**Searching crystals of two elements for a target density**

Which of 11 crystals of two elements has a density of 7.9 g/cm³, within 0.5 g/cm³? I calculate the density with PBEsol in VASP 6.6.1, one candidate at a time. Below, the candidates are listed with their known mean atomic mass.

<table>
<tr><th>candidate</th><th>structure</th><th>mean atomic mass (u)</th></tr>
<tr><td>Ta2C3</td><td>Pnma</td><td>79.59</td></tr>
<tr><td>Ta5Ge3</td><td>I4/mcm</td><td>140.33</td></tr>
<tr><td>Si9Pb</td><td>C2</td><td>46.00</td></tr>
<tr><td>Cu2Se</td><td>R-3m</td><td>68.69</td></tr>
<tr><td>Zr3Sn</td><td>Fm-3m</td><td>98.10</td></tr>
<tr><td>AlCu</td><td>CsCl type</td><td>45.26</td></tr>
<tr><td>SrCa</td><td>Pmmn</td><td>63.85</td></tr>
<tr><td>TiO2</td><td>P3_221</td><td>26.62</td></tr>
<tr><td>Co3Cu</td><td>P-6m2</td><td>60.09</td></tr>
<tr><td>WBi2</td><td>I4/mcm</td><td>200.60</td></tr>
<tr><td>Ni2B</td><td>antifluorite</td><td>42.73</td></tr>
</table>

For crystals of two elements, a higher mean atomic mass has mostly gone with a higher density in earlier results, and this guided my choice.

The first candidate is Ta5Ge3, with a density of 14.3 g/cm³. That is too high, so I take a crystal with a lower mean atomic mass next: SrCa, with 63.85 u. It gives 2.3 g/cm³. A linear estimate from the last two results points to a mean atomic mass near 99.54 u. The closest remaining candidate is Zr3Sn, at 98.10 u, which gives 7.6 g/cm³. This crystal meets the target of 7.9 g/cm³, which ends the search.